Exercise: the biaxial strain in the (001) plane that gives Pb8Se5S3 (Pm) a chosen minimum direct gap

At what biaxial strain in the (001) plane is the minimum direct gap of Pb8Se5S3 (Pm) equal to 0.84 eV, within 0.01 eV? We answer with mBJ runs in VASP. A separate method, rev-vdW-DF2, was used to relax the structures first. Only the settings -1.6, -0.8, 0, +0.8 and +1.6 % can be used for runs.

At 0 %, the first run gives 0.94 eV. Too high. A single run does not tell the direction, so we try +1.6 % as well and get 1.08 eV.

The last two runs, joined by a straight line, meet the target at about -1.14 %. At -0.8 %, the nearest setting, the result is 0.88 eV. A straight line through the last two runs reaches the target at about -1.28 %. The nearest available setting is -1.6 %, which gives 0.84 eV. The result meets the target 0.84 eV within the tolerance, so no further run is needed.

All runs described above appear in the table below, in the sequence in which they were carried out.

```
strain (%),minimum direct gap (eV)
0,0.94
1.6,1.08
-0.8,0.88
-1.6,0.84
```